## Finding a crystal with the right volume per atom among crystals that contain aluminium

We have 11 crystals that contain aluminium, and we want the one whose volume per atom comes to 12.2 Å³, give or take 0.3 Å³. Each candidate gets its own revPBE calculation in SIESTA. To guide the choice we have the mean atomic mass for all candidates, as listed here.

```
candidate   structure  mean atomic mass (u)
AlGa3O6            R3                 33.21
Al3Cu2Ir         Fmm2                 66.71
Al2CuPt2Ir      P-4m2                116.65
AlIn4P2N3         R3m                 59.02
Al3InN4          Pmmm                 31.47
AlNi        CsCl type                 42.84
LaYAl2O6          R32                 37.78
GaAlN2           P3m1                 31.18
Al8PtRh2Ru       C2/m                 59.82
AlCu2Ru         F-43m                 63.79
AlAgPtRu        F-43m                107.75
```

Earlier results give a useful rule for crystals that contain aluminium: where the mean atomic mass is higher, the volume per atom is mostly larger as well. We let this guide the choice.

We begin with GaAlN2. The calculation gives 11.4 Å³. As the result falls short of the target, LaYAl2O6, with a higher mean atomic mass of 37.78 u, is calculated next and gives 11.0 Å³. LaYAl2O6 doesn't follow the rule of thumb, since its result lies further from the target. So there is more to it than the mean atomic mass. As the result falls short of the target, AlNi, with a higher mean atomic mass of 42.84 u, is calculated next and gives 12.3 Å³. That matches the target of 12.2 Å³, and we can stop after three runs.